The question is at which biaxial strain in the (0001) plane the density of KLiNb2O6 (R3m) reaches 3.456 g/cm³, within 0.009 g/cm³. Calculations with r2SCAN in the unnamed code answer it. Runs are available only at -1.6, -0.8, 0, +0.8 and +1.6 %.

At −0.8 %, the first run gives 3.548 g/cm³.

So far the result is too high. Because stretching a crystal usually lowers its density, the search moved to 0 %. That run gave 3.500 g/cm³.

The last two runs, joined by a straight line, point to about +0.73 %. The next run is at +0.8 %, the nearest setting. It gives 3.454 g/cm³.

This is within the tolerance of the target, so the search stops.

Below is a table of all runs from this description, listed in order of execution.

```
strain (%)	density (g/cm³)
-0.8	3.548
0	3.500
0.8	3.454
```